At what biaxial strain in the (001) plane does the volume per atom of NaH (rock salt) come to 14.506 Å³, within 0.030 Å³? Calculations with PET-OMat-S in UPET answer this. The available settings are limited to -1, 0, +1 and +2 %.

Our first try is at 0 %, which gives 14.093 Å³. Our current value is too low, and stretching a crystal usually gives it more volume. The search therefore moves to +1 %, which gives 14.286 Å³.

The last two runs, joined by a straight line, put the target at roughly +2.1 %. At +2 %, the closest setting to that, the result is 14.489 Å³. This is close enough to the target, and no further runs are needed.